The aim is to find, among 10 films that contain oxygen, one with an electron affinity of 2.6 eV to within 0.1 eV. Candidates are calculated one after another using LDA in GPAW. The crystal structures were relaxed beforehand with PBE. For each candidate, the band gap is known from earlier calculations and is given here.

```
candidate	crystal structure	film	band gap (eV)
LiO(11-20)	P6_3/mmc	7.9 Å	1.752
MgZnO2(10-10)	R-3m	3.5 Å	1.383
ZnO(100)	P4_2/mnm	11.2 Å	0.968
Si5S8O2(110)	–	10 Å, O at the surface	3.041
ZrO2(100)	P4_2/mnm	12.3 Å	3.558
HfO2(010)	Pca2_1	15.2 Å	3.437
SiO2(110)	C222_1	4.4 Å	5.744
MgTi2O5(001)	Cmcm	5.1 Å	2.571
Cu6Ag2SeO3(0001)	–	12 Å, Se at the surface	0.897
AlGaO3(10-11)	R-3	8.1 Å	2.546
```

Earlier results for films that contain oxygen show that those with a larger band gap mostly have a smaller electron affinity, and this guides the choice.

For the first candidate, Cu6Ag2SeO3(0001), the electron affinity comes out as 4.4 eV.

The value is above the target. Moving to a larger band gap, the search turns to ZrO2(100) (3.558 eV), which gives 4.3 eV.

A larger band gap is needed after this high result, and SiO2(110), at 5.744 eV, is calculated next, giving 2.6 eV.

With this value inside the tolerance, the search is complete after three runs.